Out of 14 films with (100) faces, we wanted the one whose ionisation energy is 8.182 eV, give or take 0.100 eV. Each candidate was calculated in turn with PBEsol, using GPAW with local orbitals.

Previous calculations provide the band gap of all candidates, as follows:

\begin{tabular}{lrrr}
\hline
candidate & crystal structure & film & band gap (eV) \\
\hline
NaInTeSe(100) & C2/m & 8.0 Å & 1.8 \\
SiGeSn(100) & Imm2 & 4.1 Å, H-capped & 1.9 \\
LiGaS2(100) & Pna2\_1 & 9.8 Å & 2.4 \\
ZnO(100) & P4\_2/mnm & 5.5 Å & 1.4 \\
MgAs2O6(100) & P4\_2/mnm & 8.9 Å & 1.6 \\
HfTiO4(100) & C2/m & 12.1 Å & 3.0 \\
MgTa2O6(100) & P4\_2/mnm & 9.5 Å & 3.1 \\
Zn2GeSn2O8(100) & C2/m & 10.4 Å & 1.9 \\
ScInO3(100) & C2/m & 23.0 Å & 2.0 \\
LiSbTe2(100) & P-42\_1m & 7.3 Å & 0.9 \\
Mg3ZnSnO5(100) & – & 9 Å, Sn at the surface & 0.7 \\
NbCo2SbS2(100) & Pmn2\_1 & 3.6 Å & 0.2 \\
Na3Li2Zn5Sb5(100) & – & 11 Å, Li at the surface & 0.2 \\
Al3Sb2P(100) & Imm2 & 10.5 Å & 0.6 \\
\hline
\end{tabular}

A helpful pattern from earlier work on films with (100) faces is that those with a larger band gap mostly have a higher ionisation energy. We can use that to decide which candidate to try. The first candidate is SiGeSn(100), and its ionisation energy comes out at 4.799 eV. That is too low, so the next candidate should have a larger band gap: MgTa2O6(100), with a band gap of 3.1 eV. It gives 8.120 eV. This is close enough to the target of 8.182 eV, so the search ends here, after two runs.